Among 11 crystals of three elements, one with a density of 3.6 g/cm³ is sought, within 0.2 g/cm³. The density comes from PET-OMAD-S runs in UPET 0.3.1, one candidate after the other.

The mean atomic mass of each candidate is already known:

| candidate | structure | mean atomic mass (u) |
|---|---|---|
| CdPb2S3 | P-3m1 | 104 |
| Rb2MoO4 | spinel | 47 |
| In3AsP2 | P-3m1 | 80 |
| KSbS2 | C2/c | 56 |
| Ca2ZnAs2 | I4/mmm | 59 |
| Hg6TeSe5 | R3 | 144 |
| Al6AsN5 | Pm | 26 |
| Cu3TeSe2 | P3m1 | 79 |
| InB3Sb4 | Pmm2 | 79 |
| ScOF | P2_1/c | 27 |
| CoNiB2 | C2/m | 35 |

The choice is guided by earlier results for crystals of three elements: where the mean atomic mass is higher, the density is mostly higher as well.

The first candidate is Hg6TeSe5, with a density of 8.0 g/cm³.

Since the value is too high, KSbS2 is tried next for its lower mean atomic mass of 56 u. It gives 3.3 g/cm³.

A straight line through the last two results puts the target at a mean atomic mass of about 62 u. Ca2ZnAs2 comes nearest among those left, at 59 u, and gives 3.6 g/cm³.

A match. Search finished after three runs.